At which thickness of a film with (001) faces does Ag2SO4 (Fddd) reach an ionisation energy of 6.404 eV, to within 0.020 eV? This is settled by PBE calculations run in VASP. We can run at 6.1, 9.2, 12.3 and 15.3 Å, with nothing in between.

At 12.3 Å, the first calculation returns 6.252 eV. That is too low, and one run does not show which way to move, so a second run goes at 6.1 Å. It gives 6.480 eV. Since the results at 6.1 Å and 12.3 Å bracket the target, 9.2 Å is tried next and gives 6.397 eV. That is within tolerance, so the search stops here.